There are 9 crystals of space group R3m that contain bismuth to choose from. We want one with a bulk modulus of 92 GPa, give or take 3 GPa. Each candidate is calculated in turn with SevenNet-0 in SevenNet 0.13.0. Past calculations have worked out the mean nearest-neighbour distance for each of these crystals. The table below collects them.

<table>
<tr><th>candidate</th><th>mean nearest-neighbour distance (Å)</th></tr>
<tr><td>Sc2PdPtBi2</td><td>2.809</td></tr>
<tr><td>NaTi4BiO8</td><td>2.026</td></tr>
<tr><td>NaBiTeSe</td><td>3.066</td></tr>
<tr><td>La2PdPtBi2</td><td>2.995</td></tr>
<tr><td>AlInBiSb</td><td>2.769</td></tr>
<tr><td>NaFe4BiO8</td><td>2.032</td></tr>
<tr><td>Al3Ga2BiAs4</td><td>2.499</td></tr>
<tr><td>Al2In2BiAs3</td><td>2.587</td></tr>
<tr><td>Ga6BiPO14</td><td>1.826</td></tr>
</table>

The choice follows a trend seen in earlier results for crystals of space group R3m that contain bismuth. In these crystals, the bulk modulus mostly falls as the mean nearest-neighbour distance rises. A larger mean nearest-neighbour distance usually means a lower bulk modulus. First up is Al3Ga2BiAs4, with a bulk modulus of 56 GPa. The result is below the target. We turn to a crystal with a smaller mean nearest-neighbour distance: NaTi4BiO8, at 2.026 Å. Its result is 122 GPa. Too high. NaFe4BiO8 has a larger mean nearest-neighbour distance, namely 2.032 Å, so it comes next. It gives 91 GPa. The result is within the tolerance of the target value. This crystal is the answer.